# Biaxial strain in the (001) plane as a control on the volume per atom of ZnCdSe2 (P-4m2)

Which biaxial strain in the (001) plane gives ZnCdSe2 (P-4m2) a volume per atom of 25.653 Å³, within 0.020 Å³? We answer this with r2SCAN calculations in VASP. Runs are available at 0, +1, +2 and +3 % and at no other setting, so the answer must be one of these.

Our first setting is +3 %. It gives 26.150 Å³. So far the result is too high. We know that stretching a crystal usually gives it more volume. This points us to +2 %, and the run there gives 25.994 Å³. The last two runs, joined by a straight line, put the target at about -0.2 %. We take 0 % as the nearest setting and find 25.661 Å³. The result matches 25.653 Å³ within the tolerance, which ends the search.